## The formation energy of crystals that contain molybdenum and the search for a set value

Among 10 crystals that contain molybdenum, we look for a formation energy of -0.655 eV/atom. A deviation of up to 0.020 eV/atom is accepted. Candidates are calculated one by one with rVV10, using the unnamed plane-wave code. Here is the mean nearest-neighbour distance for each candidate, taken from earlier calculations.

```
candidate           mean nearest-neighbour distance (Å)
W2MoO6 (P3m1)                                      2.06
Mo4Te5Se3 (Pm)                                     2.70
NbMoTe4 (P2_1/m)                                   2.81
PtMo3Te2Se6 (Pm)                                   2.60
WMo3Se6S2 (P3m1)                                   2.53
W3MoSe2S6 (P3m1)                                   2.46
MoTeSe (Pmn2_1)                                    2.65
NbWMo2Se8 (Pmm2)                                   2.58
NbMo3Te6Se2 (Imm2)                                 2.71
TiMo3Se3S5 (P3m1)                                  2.48
```

Earlier results for crystals that contain molybdenum show that a larger mean nearest-neighbour distance mostly goes with a higher formation energy. This guides the choice.

We start with NbWMo2Se8. The result is -0.606 eV/atom.

Since the result is too high, we choose a crystal with a smaller mean nearest-neighbour distance. This is WMo3Se6S2, at 2.53 Å. Its result is -0.654 eV/atom.

That matches the target. The search stops here.